# Selecting from crystals that contain barium by band gap

Using SCAN in VASP, candidates from 12 crystals that contain barium are calculated one after another until one has a band gap of 2.258 eV, within 0.200 eV. The structures used here were relaxed with PBEsol in advance. The candidates and their known mean atomic masses:

| candidate | structure | mean atomic mass (u) |
|---|---|---|
| BaPbCl6 | R-3m | 69.65 |
| Ba2NbSnO6 | P4/mmm | 58.23 |
| BaSrZr2O6 | Pmm2 | 50.34 |
| BaZr2SnO6 | P4/mmm | 53.45 |
| BaSrTi2O6 | P4mm | 41.67 |
| BaCaNb2O6 | P4/mmm | 45.92 |
| BaHfFe2O6 | R3 | 52.35 |
| BaCa2PbO | P4/mmm | 88.14 |
| Ba2Sr2RhIrO8 | Amm2 | 62.36 |
| Ba2SrSn3O9 | P4/mmm | 57.49 |
| BaCaZr2O6 | P4/mmm | 45.59 |
| BaGe3SnO9 | P-6c2 | 44.14 |

Earlier results show a pattern for crystals that contain barium. Those with a higher mean atomic mass mostly have a smaller band gap, which guides the next pick.

1. Calculated first, Ba2NbSnO6 has a band gap of 0.000 eV.
2. Below the target. A lower mean atomic mass is tried with BaSrTi2O6 (41.67 u), which gives 2.249 eV.

That matches the target of 2.258 eV, so this is the crystal sought. The search ends after two runs.